Screening films with (110) faces for a target value of the ionisation energy

From 15 films with (110) faces, a crystal is to be identified whose ionisation energy is 6.20 eV, within 0.10 eV. The ionisation energy is obtained one candidate at a time from PBE calculations in GPAW. All calculations use crystal structures that had previously been relaxed with PBEsol.

Earlier calculations give the following values of band gap for the candidates.

```
candidate      crystal structure                    film  band gap (eV)
CsCl(110)              rock salt                   9.7 Å          4.296
MgCdSe2(110)               I-42d                   4.2 Å          2.651
GaPO4(110)                C222_1                   9.9 Å          3.954
GaCuSe2(110)               I-42d                   4.0 Å          1.891
SiSn(110)            zinc blende         6.4 Å, H-capped          1.470
InAlN2(110)                I-42d                   8.3 Å          0.954
Li3Sb(110)                 Fm-3m                   4.6 Å          0.532
B3P2N(110)                     –  10 Å, N at the surface          0.698
SiTe2(110)                 I-42d                  11.1 Å          0.971
ZnSnP2(110)                I-42d                   4.0 Å          1.193
In2Se3(110)                 Imm2                   7.7 Å          1.533
Cs2HfCl6(110)              Fm-3m                  10.9 Å          4.097
NaBr(110)              rock salt                   4.2 Å          3.908
SnO2(110)               I4_1/amd                   5.7 Å          2.071
ZnTe(110)            zinc blende                  10.7 Å          1.843
```

Earlier results for films with (110) faces show that those with a larger band gap mostly have a higher ionisation energy. This guides the choice of candidates.

The first candidate is ZnTe(110), whose ionisation energy comes out as 5.11 eV. The value is too low. Taking NaBr(110) next, whose band gap is 3.908 eV and thus larger, gives 6.19 eV. The result matches the target of 6.20 eV within the tolerance, so this crystal is the one looked for, found after two runs.